Identification of a crystal of prescribed mean nearest-neighbour distance among crystals that contain arsenic

Calculations with MACE-MPA-0 in MACE were performed for one candidate at a time, in order to identify among 15 crystals that contain arsenic one whose mean nearest-neighbour distance is 1.988 Å, within 0.030 Å.

Each candidate's mean atomic mass, known beforehand, is shown below.

| candidate | structure | mean atomic mass (u) |
|---|---|---|
| Al3In2As2P3 | Cm | 55.3 |
| GaAlAs2 | P-4m2 | 61.6 |
| CaFe2AsP | I4mm | 51.5 |
| Zn2As2O7 | C2/m | 35.7 |
| Ga3InAsN3 | Amm2 | 55.1 |
| Ga2InAs3 | C222_1 | 79.8 |
| Cd2AsBr | R-3m | 94.9 |
| TaAs | zinc blende | 127.9 |
| BaMgAsCl | P4/nmm | 68.0 |
| CuSiAsS | R3m | 49.7 |
| GaCuPtAs | P3m1 | 100.8 |
| LaAl2AsO6 | R32 | 36.4 |
| Al8Sb4AsP3 | R3m | 54.4 |
| Ga2AsP | R-3m | 61.3 |
| Al6Sb2As3P | Cm | 55.1 |

For crystals that contain arsenic, earlier results indicate that the mean nearest-neighbour distance is mostly larger where the mean atomic mass is higher. This was taken into account when the candidates were chosen. The calculation for Al8Sb4AsP3, taken first, gave 2.464 Å. Too high a result led to the choice of a crystal with a lower mean atomic mass, namely Zn2As2O7 (35.7 u), which yielded 1.776 Å. By a linear estimate from the two latest results, the target corresponds to a mean atomic mass of about 41.5 u. The closest remaining candidate, LaAl2AsO6 at 36.4 u, yielded 1.987 Å. Since the result corresponds to the target of 1.988 Å, this crystal was taken as the one sought.